# Finding the biaxial strain in the (001) plane that gives Al4CuRu (P4/mmm) a target mean nearest-neighbour distance

For Al4CuRu (P4/mmm), we look for the biaxial strain in the (001) plane that gives a mean nearest-neighbour distance of 2.4999 Å within 0.0009 Å, using LDA calculations in GPAW. The setup permits runs at 0, +0.75, +1.5 and +2.25 %. No intermediate or further settings enter the calculation.

We begin with a run at 0 %. It gives 2.4888 Å. The current value is too low. Since stretching a crystal usually moves its atoms apart, the search moves to +1.5 %, which gives 2.4999 Å. That meets the tolerance, so no further run is needed.